Here, 12 crystals of space group R3 are candidates. One of them should have a band gap of 3.03 eV, within 0.10 eV. The candidates are calculated one by one with vdW-DF-C09, using SIESTA. The mean nearest-neighbour distance of each candidate is known from earlier calculations. The values are listed below.

```
candidate  mean nearest-neighbour distance (Å)
NaLiNb2O6                                1.964
Ir4Si3Ge                                 2.494
Na2NbBiO6                                2.064
Ni4Si3Ge                                 2.380
Ga2InP3                                  2.407
LiPb2BiO6                                2.201
Ge3Sn3N8                                 1.937
ScAlIn2O6                                1.999
Ga2InAs3                                 2.504
Ga2InSb3                                 2.696
Li2TaNbO6                                1.935
KV2HO6                                   1.725
```

It has been found for crystals of space group R3 that, where the mean nearest-neighbour distance is larger, the band gap is mostly smaller. This guides the search. For Ga2InSb3, taken first, a band gap of 0.00 eV is found. The result is too low. A smaller mean nearest-neighbour distance is therefore sought. NaLiNb2O6 is chosen (1.964 Å), and it gives 3.00 eV. The target of 3.03 eV is met by this crystal. The search stops here.